Calculations with PBEsol in VASP 6.6.1 are used to find the shear strain between [100] and [001] that gives TaNbN2 (Pmm2) a mean nearest-neighbour distance of 2.1851 Å, with a tolerance of 0.0020 Å. Runs are available at 0, +1.5, +3 and +4.5 % and at no intermediate or further settings.

The run at 0 % is the first and gives 2.2088 Å. The first run used a setting at one end of the available range, and the result was too high. Only settings on one side are therefore left, and +1.5 % was run next. It gave 2.1971 Å.

A linear estimate from the last two results gives about +3.0 %. The closest setting that can be used is +3 %, and it gives 2.1845 Å. This meets the target within the tolerance. The search stops here, with three runs made in total.